Locating a required density among crystals that contain strontium

Find, among 8 crystals that contain strontium, one with a density of 6.50 g/cm³ within 0.10 g/cm³. Each candidate is calculated in turn with PBE in VASP. For each candidate, the mean atomic mass is given:

```
candidate    structure  mean atomic mass (u)
SrHfAl2O6         Imm2                  41.6
KSrCO3F          P-6m2                  29.4
Sr2TiRuO6       P4/mmm                  42.0
SrPb3       Cu3Au type                 177.3
BaSrBi2Sb2          Cm                 147.7
SrCaTiNbO6       F-43m                  36.4
KSrI3           P4/mbm                 101.5
BaSrCuWO6          I-4                  56.8
```

Earlier results for crystals that contain strontium show that a higher mean atomic mass mostly goes with a higher density. This guides the choice.

First, KSrI3. Its density comes out as 3.38 g/cm³. This is too low, so a crystal with a higher mean atomic mass comes next: SrPb3, with a mean atomic mass of 177.3 u. It gives 9.11 g/cm³. Linear estimate from the last two results: a mean atomic mass of about 142.8 u. The closest remaining candidate is BaSrBi2Sb2, at 147.7 u. It gives 6.55 g/cm³. This crystal meets the tolerance and ends the search.